# Setting the maximum atomic spin moment of YMn6Sn6 (P6/mmm) by strain along [0001] under uniaxial stress

We looked for the strain along [0001] under uniaxial stress that brings the maximum atomic spin moment of YMn6Sn6 (P6/mmm) to 2.32 μB (tolerance 0.01 μB), calculating with PW91 in GPAW. The crystal structures had been relaxed beforehand with PBE. We can carry out calculations at -1.2, 0, +1.2 and +2.4 %, and at no other settings.

A first calculation at -1.2 % yields 2.29 μB.

Starting from an extreme setting gave a value below the target. That leaves only the settings on one side, and +1.2 % comes next, at 2.36 μB.

From the last two runs, a linear estimate gives roughly -0.2 %. The run at 0 %, the closest available, yields 2.32 μB.

That meets the tolerance, and the search finishes after three runs.